Using PBE in VASP 6.6.1, candidates from 16 crystals of space group Pm are calculated one after another to find a density of 4.136 g/cm³, within 0.200 g/cm³. Each candidate's mean atomic mass, known beforehand, appears in the table below.

```
candidate    mean atomic mass (u)
Ta3MoSi4                       94
LiAgH2O2                       25
Ta3S2O2                        91
Zn3HgTeSe2S                    89
HfCo2PtSi4                     75
In4SbAsP2                      90
Al4NiPtIr2                     93
Cu2H2SO                        30
In3BP4                         60
Ni2Ru2Si3Ge                    60
Al5InN6                        28
In8Sb5As3                     110
Ti3PtSi4                       56
GeSnSeS                        76
Zr3CoRuWSi3                    78
AlGa4In3As8                    78
```

In earlier results for crystals of space group Pm, the density is mostly higher where the mean atomic mass is higher. This is used to choose the next candidate.

1. A first calculation, for GeSnSeS, yields a density of 5.126 g/cm³.
2. Too high. Next comes In3BP4, whose mean atomic mass is lower, at 60 u, and its result is 4.489 g/cm³.
3. A straight line through the last two results puts the target at a mean atomic mass of about 51 u. Of those left, Ti3PtSi4 comes nearest (56 u), and it gives 6.271 g/cm³.
4. This does not follow the rule of thumb: Ti3PtSi4 lies further from the target than before, so more than the mean atomic mass is involved. The search continues. Since the result is above the target, the next candidate has a lower mean atomic mass. The choice is Cu2H2SO (30 u), which gives 4.131 g/cm³.

That value lies close enough to 4.136 g/cm³, and this crystal ends the search after four runs.